Which of 11 crystals that contain gold comes to a density of 19.581 g/cm³, within 0.500 g/cm³, was determined through successive PBE calculations in Quantum ESPRESSO 7.5, one candidate per run. Each candidate's mean atomic mass, which is known in advance, appears in the following table.

```json
[
  {"candidate": "In2Au", "structure": "antifluorite", "mean atomic mass (u)": 142},
  {"candidate": "In6Ni4CuAu", "structure": "Immm", "mean atomic mass (u)": 99},
  {"candidate": "Au4N3Cl3", "structure": "C2", "mean atomic mass (u)": 94},
  {"candidate": "AuRhPb4", "structure": "I422", "mean atomic mass (u)": 188},
  {"candidate": "AuW", "structure": "CsCl type", "mean atomic mass (u)": 190},
  {"candidate": "ZnAu4", "structure": "R-3m", "mean atomic mass (u)": 171},
  {"candidate": "LiAuS2", "structure": "C2/c", "mean atomic mass (u)": 67},
  {"candidate": "GaAuSe2", "structure": "P3m1", "mean atomic mass (u)": 106},
  {"candidate": "CuAuSnBi", "structure": "P3m1", "mean atomic mass (u)": 147},
  {"candidate": "AgAu", "structure": "R-3m", "mean atomic mass (u)": 152},
  {"candidate": "AuPt", "structure": "P4/mmm", "mean atomic mass (u)": 196}
]
```

The choice was guided by earlier results for crystals that contain gold, in which a higher mean atomic mass usually accompanied a higher density. The first candidate is AgAu, whose density comes out as 14.180 g/cm³. The value being too low, the search turns to AuPt, which has a higher mean atomic mass (196 u). Its calculated value is 19.515 g/cm³. Its result meets the target of 19.581 g/cm³ within the tolerance, which identifies it as the crystal sought.